**Selecting one of the crystals of three elements by its elastic constant C44**

Which of 8 crystals of three elements has an elastic constant C44 of 120 GPa, within 1 GPa? To answer this, we calculate the elastic constant C44 of one candidate after another with SevenNet-0 in SevenNet 0.13.0. The table below lists the volume per atom of the candidates, as obtained in earlier calculations.

```
candidate          volume per atom (Å³)
Ca2Hg3Sn (R-3m)                  27.371
SrLaCu10 (P6/mmm)                15.888
Fe2Co3Au3 (P-4m2)                13.983
LaPbO (P4/nmm)                   25.280
AlAgO2 (R-3m)                    11.415
TiCu2Mo (P-6m2)                  14.106
HfNbN2 (P-3m1)                   11.348
Al3GaH12 (R-3m)                  11.796
```

Among crystals of three elements, a larger volume per atom has mostly gone together with a lower elastic constant C44 in earlier results. We use this tendency to choose among the candidates.

Starting with SrLaCu10, we obtain 34 GPa. Too low a value calls for a smaller volume per atom. The next candidate is HfNbN2, at 11.348 Å³, and it yields 120 GPa. This crystal is therefore the one sought, and the search ends here.